# Search among crystals of space group P4/mmm for a wanted density

Calculations with PBEsol in VASP were run one candidate at a time to find which of 11 crystals of space group P4/mmm had a density of 4.5 g/cm³, within 0.3 g/cm³. Before the search, the mean atomic mass of every candidate was already known. The values are listed here.

| candidate | mean atomic mass (u) |
|---|---|
| Cs2InHgBr6 | 106 |
| Al2AsP | 40 |
| Cs2LiInBr6 | 87 |
| Ba2CoMoO6 | 53 |
| HfNbSiC | 78 |
| TiVFe2 | 53 |
| Ta2SiN | 101 |
| Cu2AuSn | 111 |
| LiAs | 41 |
| Al4CoNi2Pt | 60 |
| Sr2LaNbO6 | 50 |

Among crystals of space group P4/mmm, earlier results indicated that the density was mostly higher where the mean atomic mass was higher. The search was guided by this.

First, TiVFe2 was calculated, giving a density of 7.4 g/cm³. Because the last result was too high, Al2AsP, with a lower mean atomic mass of 40 u, was calculated next and gave 3.9 g/cm³. A straight line through the last two results put the target at a mean atomic mass of about 42 u. Of the candidates left, LiAs came nearest, at 41 u, and it gave 4.3 g/cm³. That result matched 4.5 g/cm³ within the tolerance, so the search stopped after three runs.